## Matching of a target electron affinity within a set of films that contain oxygen

Among 12 films that contain oxygen, the one with an electron affinity of 2.49 eV, within 0.10 eV, is sought. The electron affinity is calculated for one candidate at a time with WC in GPAW. Prior to these calculations, all structures had been relaxed with PBE.

Earlier calculations provide the band gap of every candidate, as summarised in the table below.

```
candidate       crystal structure                    film  band gap (eV)
Ta2O5(010)                   Cmmm                   6.6 Å            1.8
SiSnSeO3(100)                   –  9 Å, Se at the surface            0.5
PbSb2O6(11-20)              P-31m                  10.8 Å            2.2
SiO2(110)                  C222_1                  13.2 Å            1.6
TaNO(010)                  P2_1/c                   7.6 Å            0.8
SnSiO4(100)                     –   9 Å, O at the surface            1.7
AlGaO3(0001)                  R-3                   4.5 Å            2.7
TeO2(001)              P2_12_12_1                  17.6 Å            2.9
LiTaO3(11-20)                 R3c                  10.4 Å            3.4
ZrHfO4(110)                I4_1/a                   7.2 Å            3.6
ZnBi2O6(001)             P4_2/mnm                   5.0 Å            0.4
SnO2(0001)                 P3_221                  10.6 Å            1.7
```

The choice of the next candidate was guided by earlier results for films that contain oxygen, according to which the electron affinity mostly falls as the band gap rises.

The first candidate is LiTaO3(11-20), for which an electron affinity of 3.27 eV is obtained. As the value exceeds the target, a candidate with a larger band gap is chosen, namely ZrHfO4(110) (3.6 eV), which yields 2.42 eV. This crystal is thus the one sought, and no further candidates were calculated. In total, two runs were made.